Which of the crystals of two elements has the effective hole mass I need

Goal: find which of 16 crystals of two elements comes to an effective hole mass of 0.808 mₑ, within 0.030 mₑ. I ran PBE+D4 in VASP, one candidate after another.

For each candidate, the band gap from earlier calculations is as follows.

<table>
<tr><th>candidate</th><th>structure</th><th>band gap (eV)</th></tr>
<tr><td>AlP</td><td>zinc blende</td><td>1.569</td></tr>
<tr><td>HgS</td><td>P3_221</td><td>1.216</td></tr>
<tr><td>GaP</td><td>wurtzite</td><td>1.404</td></tr>
<tr><td>BeTe</td><td>zinc blende</td><td>1.926</td></tr>
<tr><td>MgO</td><td>rock salt</td><td>4.687</td></tr>
<tr><td>AlAs</td><td>zinc blende</td><td>1.442</td></tr>
<tr><td>MgH2</td><td>rutile</td><td>3.741</td></tr>
<tr><td>BP</td><td>zinc blende</td><td>1.201</td></tr>
<tr><td>InP</td><td>zinc blende</td><td>0.629</td></tr>
<tr><td>BAs</td><td>zinc blende</td><td>1.169</td></tr>
<tr><td>HgTe</td><td>P3_221</td><td>0.404</td></tr>
<tr><td>CaS</td><td>rock salt</td><td>2.317</td></tr>
<tr><td>AlN</td><td>wurtzite</td><td>4.255</td></tr>
<tr><td>BeS</td><td>zinc blende</td><td>3.079</td></tr>
<tr><td>ZnTe</td><td>zinc blende</td><td>1.280</td></tr>
<tr><td>CdTe</td><td>zinc blende</td><td>0.721</td></tr>
</table>

Among crystals of two elements, a larger band gap has mostly gone with a larger effective hole mass in earlier results, so I let that guide which candidate to try.

I started with HgS, which gives 1.051 mₑ. To bring the value down I chose HgTe, with a smaller band gap (0.404 eV). It gives 0.793 mₑ. This is the crystal I was looking for, so the search ends here.